At which pressure does the mean nearest-neighbour distance of BaZrAl2O6 (R32) reach 1.9734 Å, within 0.0010 Å? Answered by PET-OMAD-S calculations in UPET. Runs are possible only at 0, 2, 4 and 6 GPa.

Run 1, at 4 GPa, gives 1.9798 Å. Pressure usually brings the atoms closer together. With the value too high, this points to 6 GPa, which gives 1.9737 Å. The target of 1.9734 Å is met within tolerance, so the search stops here.